The question here is at which share of Zr replaced by Al the mean nearest-neighbour distance of Zr (fcc) reaches 3.12 Å, within 0.02 Å. We answer it with PET-MAD-S 1.6 calculations in UPET. Runs can be done at 0, 25, 50, 75 and 100 %, but not at any setting in between or beyond.

The first run, at 0 %, gives 3.22 Å. The first run used the setting at one end of the range, and its value came out too high. That leaves only settings on one side, so the next run uses 50 %. It gives 2.98 Å. A straight line through the last two runs reaches the target at about 21 %. The nearest available setting is 25 %, which gives 3.11 Å. That is close enough to the target of 3.12 Å, so the search ends after three runs.